**Setting the density of InPd (CsCl type) by means of pressure**

The task is to find the pressure at which the density of InPd (CsCl type) reaches 11.32 g/cm³, within 0.10 g/cm³. Calculations with PBE in the unnamed plane-wave code answer this. Calculations are available only at -2, -1, 0, 0.9, 2.1, 4.5, 9, 15, 22.5 and 30 GPa.

At 30 GPa, the first run gives 12.03 g/cm³. A result that is too high calls for a change of setting. The change is chosen because pressure raises the density. 2.1 GPa is taken next. It yields 10.36 g/cm³. A linear estimate gives about 18.14 GPa. The run is made at 15 GPa, as close as the settings allow. The result is 11.26 g/cm³. This value is close enough to the target. The search is complete.